## Tuning the minimum direct gap of BaZrO3 (cubic perovskite) through the biaxial strain in the (110) plane

The aim of this part of the work was to locate the biaxial strain in the (110) plane for which the minimum direct gap of BaZrO3 (cubic perovskite) equals 3.279 eV within a tolerance of 0.010 eV. The calculations were carried out with PBE in PySCF 2.15.1. Since runs are possible only at 0, +0.8, +1.6 and +2.4 %, the answer is restricted to these values.

The first calculation, at 0 %, gives 3.371 eV. With the first run at the edge of the range giving too high a value, the search could continue in one direction only, and the run at +1.6 % then gave 3.173 eV.

From a linear estimate through the previous two runs, the target should lie at about +0.74 %. The closest setting that can be used is +0.8 %, and it gives 3.273 eV. This value lies within the tolerance, so the search was complete after three runs.